This search sought the pressure giving Lu2Ge2O5 (P-3m1) a lattice parameter c of 11.9311 Å, within 0.0300 Å. All runs used PBE with VASP. Runs were possible only at 3, 6, 9 and 12 GPa.

Run 1 was made at 6 GPa and gave 12.3234 Å.
The value so far was too high. Since pressure usually shortens the lattice parameters, the next run used 12 GPa, which gave 11.9342 Å.
The tolerance was met at this point, and the search for 11.9311 Å was complete.